Dependence of the mean nearest-neighbour distance of Zr6CN3 (R3) on strain along [0001] under uniaxial stress

The strain along [0001] under uniaxial stress required for the mean nearest-neighbour distance of Zr6CN3 (R3) to reach 2.237 Å, within a tolerance of 0.001 Å, is located by a series of LDA runs in CP2K. No settings other than 0, +0.75, +1.5 and +2.25 % were available for the calculations.

At +1.5 %, a value of 2.245 Å is obtained. Because stretching a crystal usually moves its atoms apart and the current value was too high, +0.75 % was chosen for the next run, giving 2.241 Å.

A linear estimate from the last two runs places the target near 0.00 %, so the closest available setting, 0 %, is used next and yields 2.237 Å. The result falls within the tolerance, and the search was terminated at this point.

A complete list of the runs, in order of execution, is provided in the following table.

| strain (%) | mean nearest-neighbour distance (Å) |
|---|---|
| 1.5 | 2.245 |
| 0.75 | 2.241 |
| 0 | 2.237 |